To identify which of 8 crystals that contain beryllium has a band gap of 4.944 eV within 0.300 eV, we compute the band gap of individual candidates sequentially with r2SCAN0 in VASP. Earlier calculations provide the mean nearest-neighbour distance for every candidate, as summarised in the following table.

| candidate | structure | mean nearest-neighbour distance (Å) |
|---|---|---|
| BeO | rock salt | 1.80 |
| BeO | zinc blende | 1.64 |
| MgBeHg2Te4 | P3m1 | 2.67 |
| BeAg2SnS4 | I-42m | 2.27 |
| MgBeCd2Te4 | P3m1 | 2.67 |
| HfBeAg2S4 | I-42m | 2.28 |
| BeS | zinc blende | 2.10 |
| MgZn2BeTe4 | P3m1 | 2.59 |

Within crystals that contain beryllium, a larger mean nearest-neighbour distance has mostly been found together with a smaller band gap in previous results, and this observation informs which candidate is examined next.

1. For the first candidate, MgBeCd2Te4, the calculation yields 3.063 eV.
2. The value lies below the target. The next candidate, MgZn2BeTe4, has a smaller mean nearest-neighbour distance of 2.59 Å and gives 3.603 eV.
3. A linear estimate places the target at a mean nearest-neighbour distance of about 2.39 Å. Among the candidates still available, HfBeAg2S4 (2.28 Å) lies nearest and returns 3.871 eV.
4. This result is too low, so a crystal with a smaller mean nearest-neighbour distance is chosen next: BeS, with a mean nearest-neighbour distance of 2.10 Å. It gives 5.032 eV.

BeS meets the target with 5.032 eV, after four runs.